Control of the volume per atom of TaWTeSe3 (P3m1) through the strain along [1-100] under uniaxial stress

To find the strain along [1-100] under uniaxial stress that gives TaWTeSe3 (P3m1) a volume per atom of 22.708 Å³ within 0.020 Å³, I ran a series of rev-vdW-DF2 calculations with CP2K. Only a fixed set of settings could be run, namely -1, 0, +1 and +2 %.

I began at 0 %, which gave 22.819 Å³. It is known that stretching a crystal usually gives it more volume. Because the current value was too high, this pointed to -1 % as the next setting, and the run there gave 22.695 Å³. Since this value lies within the tolerance, no further runs were needed, and the search took two runs in total.